### The lattice parameter a of GaAs (wurtzite) as a function of share of Ga replaced by Al

For GaAs (wurtzite), we seek the share of Ga replaced by Al at which the lattice parameter a comes to 4.009 Å within 0.001 Å, using PBEsol+D3 calculations in SIESTA. Calculations are available only at 0, 25, 50, 75 and 100 %, so the answer must be chosen from these settings.

A first calculation at 75 % yields 4.007 Å. This is too low, and one run does not show which way to go, so a second run follows at 100 %. It gives 4.009 Å. This agrees with the target of 4.009 Å within the tolerance, so the search ends after two runs.